### Which of the crystals that contain calcium has the minimum direct gap I was after

To find which of 10 crystals that contain calcium reaches a minimum direct gap of 3.01 eV (within 0.08 eV), I ran PBEsol in VASP on one candidate after another.

The table below lists the mean nearest-neighbour distance of every candidate, as known from earlier calculations.

```
candidate           mean nearest-neighbour distance (Å)
Ca2NbAlO6 (Fm-3m)                                  2.05
Ca2TiPbO6 (P4/mmm)                                 2.11
CaBe2P2 (P-3m1)                                    2.35
CaHf2PbO6 (P4mm)                                   2.11
Ca2BrN (R-3m)                                      2.59
Ca8Bi3SbO2 (Amm2)                                  2.68
CaSe (CsCl type)                                   3.12
CaMg2CdTe4 (Cm)                                    2.82
Ca4Sb2Se (P-6m2)                                   2.96
BaCaTi2O6 (P4mm)                                   2.06
```

In earlier results for crystals that contain calcium, the ones with a larger mean nearest-neighbour distance mostly had a smaller minimum direct gap, which is what I used here. The first candidate is BaCaTi2O6, and its minimum direct gap comes out as 2.27 eV. To bring the value up, Ca2NbAlO6 is chosen for its smaller mean nearest-neighbour distance (2.05 Å). Result: 3.01 eV. That matches 3.01 eV, so this is the crystal I was after, found in two runs.